The volume per atom of GaAlP2 (Pmc2_1) depends on the strain along [001] under uniaxial stress. The setting at which it reaches 21.03 Å³, within 0.02 Å³, is located here by calculations with SevenNet-l3i5 in SevenNet. Only the settings -1.2, 0, +1.2 and +2.4 % are accessible to calculation.

At -1.2 %, the starting point, the result is 20.73 Å³. At this stage the result is too low. It is known that stretching a crystal usually gives it more volume, and the search therefore moves to +1.2 %, where the value is 21.02 Å³. The result is thus close enough to the target, and the search is complete after two runs.